The share of Al replaced by In required for a given lattice parameter a of NbAl3 (I4/mmm)

This entry determines the share of Al replaced by In at which NbAl3 (I4/mmm) attains a lattice parameter a of 3.840 Å, within a tolerance of 0.001 Å. The calculations use HSE06 and were run in the unnamed code. Calculations can be performed only at the following settings: 0, 2.08, 3.7 and 6.67 %.

Starting at 2.08 %, one obtains 3.834 Å.

Being too low, this value calls for a second run, since the direction of change cannot be inferred from one result. At 3.7 % the value is 3.839 Å. This value lies within the tolerance, so no further runs are needed.